For SiC2 (P3m1), we look for the biaxial strain in the (0001) plane at which the birefringence equals 0.04 within a tolerance of 0.01. The answer is found by running PBE calculations in VASP 6.6.1 at several settings. The settings available for runs are -3.6, -2.4, -1.2 and 0 %, and each run uses exactly one of them.

A first calculation at 0 % returns -0.05. The search began at one end of the settings, where the result turned out too low. Only one direction was left open after that, and the following run, at −2.4 %, gave 0.01. According to a linear estimate based on the last two runs, the target is reached at about −3.6 %. The nearest available setting is −3.6 %, where the result is 0.04. The result falls within the tolerance around the target 0.04, which ended the search after three runs.

The table below lists every run described above in the order in which it was carried out.

| strain (%) | birefringence, extraordinary less ordinary index |
|---|---|
| 0 | −0.05 |
| −2.4 | 0.01 |
| −3.6 | 0.04 |